### Shear modulus of crystals that contain zinc and selection of a candidate

This search concerns 14 crystals that contain zinc, of which one with a shear modulus within 1.00 GPa of 32.91 GPa is to be found. Each candidate is evaluated separately in MACE 0.3.16 with MACE-MPA-0.

The following values of mean nearest-neighbour distance were taken from earlier calculations on the candidates.

| candidate | structure | mean nearest-neighbour distance (Å) |
|---|---|---|
| ZnAlCo | half-Heusler | 2.4467 |
| Th2ZnN3 | Immm | 2.2099 |
| ZnCuPb2O6 | R3 | 2.0771 |
| Li2ZnSnS4 | I-42m | 2.4028 |
| Zn4HgSeS4 | R3m | 2.3922 |
| MgZn5O6 | Cm | 1.9969 |
| Zn2CdHg2Te5 | Imm2 | 2.7541 |
| Zn5HgTe6 | P3m1 | 2.7009 |
| ZnHgTeS | P-4m2 | 2.5681 |
| ZnHgC2O6 | R-3 | 1.4940 |
| ZnAlAsSe | R3m | 2.4544 |
| Mg3Zn2CdO6 | P1 | 2.0033 |
| Zn3CdTe2O2 | P-4m2 | 2.3278 |
| ZnSe | zinc blende | 2.4891 |

In earlier results for crystals that contain zinc, the mean nearest-neighbour distance and the shear modulus mostly move in opposite directions: a larger mean nearest-neighbour distance goes with a lower shear modulus. This trend is used in selecting the next candidate.

A first calculation for Zn3CdTe2O2 gave a shear modulus of 14.07 GPa.

Being below the target, the result points to a smaller mean nearest-neighbour distance. For MgZn5O6 (mean nearest-neighbour distance 1.9969 Å), the calculation gave 40.90 GPa.

A straight line through the last two results put the target at a mean nearest-neighbour distance of about 2.0954 Å. Of the remaining candidates, ZnCuPb2O6 came nearest (2.0771 Å) and gave 32.33 GPa.

The target of 32.91 GPa is thereby met within the tolerance, and this crystal is identified as the one sought.